Finding the pressure that gives NbBiO4 (I-4m2) a chosen volume per atom

Which pressure yields a volume per atom of 15.94 Å³ (within 0.08 Å³) for NbBiO4 (I-4m2)? We answer with r2SCAN calculations in VASP. Runs are possible at 0, 5, 10, 15 and 20 GPa, and at no other setting.

The first run, at 15 GPa, gives 14.73 Å³.
The current result is too low. We use the fact that pressure lowers the volume per atom and choose 5 GPa as the next setting. This run gives 15.49 Å³.
A linear estimate puts the target at about −0.9 GPa. The closest available setting is 0 GPa, which yields 15.96 Å³.
We accept this result, since it falls within the tolerance around the target 15.94 Å³. The search ends after three runs.